Debye temperature across crystals that contain gallium: locating a match

The search covers 12 crystals that contain gallium. Goal: a Debye temperature of 191 K, within 20 K. Each candidate is run separately with PET-OMat-S in UPET. Candidates with their known mean atomic mass:

```
candidate,structure,mean atomic mass (u)
Ga2NiSe4,I-42m,73
GaAlN2,Pmn2_1,31
GaCuTeS,Pm,73
GaFe3C,Pm-3m,50
Sc3GaIn2N6,Pm,43
Al3GaB2N6,P31m,21
Ga3InHg2Se8,C2,97
AlGaIn2AsP3,Pmm2,62
Mn6GaSn,P-6m2,65
Li4Ga4SiGe3,P-43m,46
ScGaIn3N5,R3m,53
BaGa3Cu,I4mm,82
```

The choice rests on earlier results for crystals that contain gallium. There, the Debye temperature is mostly lower where the mean atomic mass is higher.

To begin, Mn6GaSn was calculated. It gives 342 K. Above target, so BaGa3Cu is chosen for its higher mean atomic mass of 82 u. It yields 249 K. Linear estimate from the last two results: a mean atomic mass near 93 u. Of the remaining candidates, Ga3InHg2Se8, at 97 u, comes nearest. Result: 188 K. The search ends here, after three runs. This crystal is the one sought.